For Ga2AsP (Pmn2_1), the mean nearest-neighbour distance should reach 2.383 Å, within 0.001 Å. The biaxial strain in the (001) plane needed is found with PBEsol in VASP 6.6.1. The choice is limited to -1, 0, +1 and +2 %, since runs are possible only there.

The first run, at -1 %, gives 2.367 Å. 0 % comes next and gives 2.375 Å. It was chosen because the value so far is too low and stretching a crystal usually moves its atoms apart. Through the last two results, a straight line meets the target at about +1.0 %, so the next run is at +1 %. It gives 2.383 Å. This meets the target of 2.383 Å within the tolerance after three runs.